# Finding the biaxial strain in the (001) plane that gives ThSbTe (P4/nmm) the volume per atom we want

Suppose we want the volume per atom of ThSbTe (P4/nmm) to be 29.242 Å³, give or take 0.030 Å³. What biaxial strain in the (001) plane is needed? Calculations with PBEsol, using the unnamed plane-wave code, will tell us. We are limited to a fixed set of settings here, namely 0, +0.5, +1 and +1.5 %, so no other values can be chosen.

We begin at 0 %, which gives 28.901 Å³.

So far the value is too low. Since stretching a crystal usually gives it more volume, the next setting to try is +1 %, which gives 29.248 Å³.

That falls within the tolerance, and the search is complete.